How the density of Si (P6_3/mmc) depends on biaxial strain in the (11-20) plane

For Si (P6_3/mmc), I searched for the biaxial strain in the (11-20) plane that gives a density of 2.40 g/cm³, within 0.01 g/cm³. The runs used r2SCAN in the unnamed code. I can only run it at -3.6, -2.4, -1.2 and 0 %.

I started at 0 %. That gives 2.31 g/cm³.

The current value is too low. The relevant fact here is that stretching a crystal usually lowers its density. Following it, the next setting is -1.2 %. That run gives 2.36 g/cm³.

A straight line through the last two runs reaches the target at about -2.2 %. The nearest available setting is -2.4 %, which gives 2.40 g/cm³.

That is within the tolerance, so the search stops here.